Target: a mean nearest-neighbour distance of 1.810 Å (tolerance 0.001 Å) for W3MoO12 (Pmm2), adjusted through the pressure. Method: PBEsol, VASP. The computed settings are restricted to 0, 4, 8 and 12 GPa.

The search starts at 0 GPa, with a result of 1.827 Å. It is known that pressure usually brings the atoms closer together. As the value so far is too high, the next run used 4 GPa and yielded 1.822 Å. Drawing a straight line through the last two points places the target at about 13.6 GPa. The run at 12 GPa, the nearest available setting, gives 1.810 Å. This is within the tolerance, and the search ends after three runs.